Problem: find the strain along [100] under uniaxial stress for which the transverse strain of ThGeSe (I4/mmm) is −0.297 %, within 0.060 %. Method: calculations with r2SCAN, carried out in VASP 6.6.1. The available settings are -2.4, -1.2, +1.2 and +2.4 %, and no other values can be run.

We start at −1.2 %. The result is 0.327 %. It is known that a crystal that is stretched in one direction usually shrinks across it. Since the value so far is too high, this points the search toward +2.4 %, and that setting gives −0.616 %.

A straight line through the last two runs reaches the target at about +1.2 %. The nearest available setting is +1.2 %, which gives −0.315 %. No more runs are needed, since this result is within the tolerance of the target.